### Crystals that contain germanium screened for a target mean nearest-neighbour distance

Target: mean nearest-neighbour distance of 2.2456 Å, within 0.0300 Å, among 12 crystals that contain germanium. Method r2SCAN+D3(BJ)-ATM, program unnamed, one candidate per run. Already available for all candidates is the mean atomic mass:

```
candidate,structure,mean atomic mass (u)
ZnGeN2,P-6m2,41.51
In4GeSb2Se,I-42m,106.80
Pt4SiGe,Cmmm,146.84
Ge3Sn3N8,Imm2,49.01
PdGe,Pnma,89.53
Al2SiGeO7,Cm,24.24
GeSn3S8,I-42m,57.10
Si2GeN4,Imma,26.40
W2MoSi4Ge2,C2,80.14
Si2GeSnC2,P3m1,45.26
Ge2Se6C,C222,70.12
Zr3Ge3N8,Imm2,43.12
```

In earlier results for crystals that contain germanium, the mean nearest-neighbour distance is mostly larger where the mean atomic mass is higher. This was taken as a guide for the search among crystals that contain germanium.

For W2MoSi4Ge2, taken first, the mean nearest-neighbour distance is found to be 2.5636 Å. Too high. Next is Si2GeSnC2, whose mean atomic mass is lower (45.26 u). Result: 1.9865 Å. The target corresponds, by a straight line through the two latest results, to a mean atomic mass of about 60.92 u. GeSn3S8 is closest at 57.10 u. It gives 2.3385 Å. A straight line through the last two results puts the target at a mean atomic mass of about 53.98 u. Of those left, Ge3Sn3N8 comes nearest (49.01 u) and gives 1.9884 Å. The search was concluded with no match found. A mean atomic mass between 49.01 u and 57.10 u is expected for the wanted crystal, based on the results obtained and the rule followed, and the untried candidates were checked against that range without success. Nearest result: GeSn3S8, 2.3385 Å.